**Finding a crystal with a wanted mean nearest-neighbour distance among crystals that contain magnesium**

Which of these 13 crystals that contain magnesium reaches a mean nearest-neighbour distance of 2.005 Å, to within 0.040 Å? To find out, we run PBE+D3 calculations in SIESTA, one crystal after another.

Each candidate's mean atomic mass is available from the outset and is listed below.

```
candidate,mean atomic mass (u)
Mg2SiGeN4 (Pc),26
Mg2SiSnP4 (I-4),40
MgZnO2 (Pm),30
MgZnO2 (P3m1),30
Mg3ZnSe4 (Cm),57
Mg2SnO4 (Imma),33
Mg5ZnSe6 (P4/mmm),55
Mg2Zn3Te5 (R3m),88
BaCaMg4Bi4 (P2/m),111
MgZn2PbTe4 (P-4m2),109
KMgBi (P4/nmm),91
MgZnPI (P3m1),62
MgZn2CdO4 (P4/mmm),41
```

In earlier results for crystals that contain magnesium, the mean nearest-neighbour distance was mostly larger where the mean atomic mass was higher. We use that to pick the next candidate. We start with Mg3ZnSe4, which gives 2.529 Å. That is too high, so we move to a crystal with a lower mean atomic mass: Mg2SiGeN4, at 26 u. It gives 1.859 Å. A straight line through the last two results puts the target at a mean atomic mass of about 33 u. Of the candidates left, Mg2SnO4 comes nearest with 33 u, and it gives 2.049 Å. Too high, so we pick a candidate with a lower mean atomic mass. MgZnO2 (Pm) has 30 u and gives 1.987 Å. That matches 2.005 Å within the tolerance, so this crystal is the one, found after four runs.